We ask at which pressure the mean nearest-neighbour distance of NbN (rock salt) reaches 2.197 Å, within 0.001 Å, and answer this with r2SCAN calculations in the unnamed plane-wave code. Runs are available at 0, 4, 8 and 12 GPa and at no other settings.

The first run, at 0 GPa, gives 2.205 Å.

The value so far is too high. Since pressure usually brings the atoms closer together, the next run moved to 8 GPa, which gave 2.188 Å.

Following a straight line through the two most recent runs, we expect the target around 3.8 GPa. At 4 GPa, the nearest available setting, we obtain 2.197 Å.

That result lies within the tolerance, and no further runs were needed. The search took three runs in total.

The following table brings together each of these runs in the order they were made.

```
pressure (GPa),mean nearest-neighbour distance (Å)
0,2.205
8,2.188
4,2.197
```